Which of the crystals of two elements has the minimum optical phonon frequency we want

You wanted to know which of the 10 crystals of two elements has a minimum optical phonon frequency of 127.1 cm⁻¹, within 4.0 cm⁻¹. Since the minimum optical phonon frequency has to be calculated for one candidate at a time, I ran them one after another with PBEsol in the unnamed code. Earlier calculations give the volume per atom for every candidate, and I have collected these in the following table.

\begin{tabular}{lr}
\hline
candidate & volume per atom (Å³) \\
\hline
AlMo3 (Cu3Au type) & 15.146 \\
Nb2N3 (P-3m1) & 10.266 \\
ZrGa2 (Cmcm) & 17.867 \\
NaCu2 (cubic Laves) & 15.006 \\
V3W (Fm-3m) & 13.603 \\
Cu2Ir (I4/mmm) & 12.394 \\
PdO (P4\_2/mmc) & 12.290 \\
NiAg3 (P-6m2) & 15.141 \\
LuSi (Cmcm) & 19.353 \\
GeO2 (Pa-3) & 8.712 \\
\hline
\end{tabular}

The choice was guided by earlier results for crystals of two elements, where those with a larger volume per atom mostly have a lower minimum optical phonon frequency.

The first candidate was Nb2N3, with a minimum optical phonon frequency of 149.7 cm⁻¹. Being too high, the result pointed to a crystal with a larger volume per atom. That was PdO, at 12.290 Å³, with a result of 157.0 cm⁻¹. PdO did not behave as the rule of thumb suggested and moved the result away from the target. Evidently the volume per atom is not the whole story, and I kept going. To bring the value down, the next candidate needed a larger volume per atom, so I took NaCu2 (15.006 Å³), which gave 128.0 cm⁻¹. That matches 127.1 cm⁻¹, so this crystal is the one the search was after.